Among 17 crystals that contain silicon, we look for a minimum direct gap of 4.58 eV. A deviation of up to 0.20 eV is accepted. Candidates are calculated one by one with mBJ, using VASP 6.6.1. The crystal structures were relaxed beforehand with r2SCAN.

We already have the mean atomic mass for all candidates. They are listed here.

| candidate | structure | mean atomic mass (u) |
|---|---|---|
| Si4SnC5 | R3m | 29.11 |
| Si2GeSnO8 | P-1 | 31.29 |
| Si3Sn2 | C2/m | 64.33 |
| Ca3SiSe | Imma | 45.46 |
| Zn2SiO4 | I-42d | 31.83 |
| ZrSi2O6 | C222 | 27.04 |
| K6Si2O7 | P2_1/c | 26.85 |
| ZrHfSi2O8 | Pmmm | 37.82 |
| Y2SiGeO7 | Cm | 35.50 |
| SnSiO4 | P312 | 35.13 |
| Si5PbN8 | R-3m | 32.83 |
| CdCu2SiTe4 | I-42m | 97.25 |
| BeSiN2 | Pna2_1 | 16.28 |
| HfSi2GeO8 | P-1 | 36.27 |
| RuSi | P2_13 | 64.58 |
| SiSn | wurtzite | 73.40 |
| ZrSiC2 | R3m | 35.83 |

Earlier results for crystals that contain silicon show that a higher mean atomic mass mostly goes with a smaller minimum direct gap. This guides the choice.

For Si3Sn2, the first candidate, the minimum direct gap is 0.87 eV. Since the result is too low, we choose a crystal with a lower mean atomic mass. This is Zn2SiO4, at 31.83 u. Its result is 5.01 eV. A straight line through the last two results reaches the target at a mean atomic mass near 35.21 u. The closest candidate still left is SnSiO4 (35.13 u), which gives 4.57 eV. This crystal meets the target of 4.58 eV. The search ends after three runs.